Adjusting strain along [100] under uniaxial stress to reach a target density in Si5Ge5SnC (Pm)

At which strain along [100] under uniaxial stress does Si5Ge5SnC (Pm) have a density of 4.284 g/cm³, to within 0.005 g/cm³? Calculations with r2SCAN in the unnamed plane-wave code are used to answer this. At present, the calculations can be carried out at -2, -1, 0, +1 and +2 % only.

Starting at 0 %, the calculation gives 4.313 g/cm³.

So far the result is too high. It is known that stretching a crystal usually lowers its density. Following this, the search moves to +1 % and obtains 4.287 g/cm³.

That is close enough to 4.284 g/cm³, and the search stops after two runs.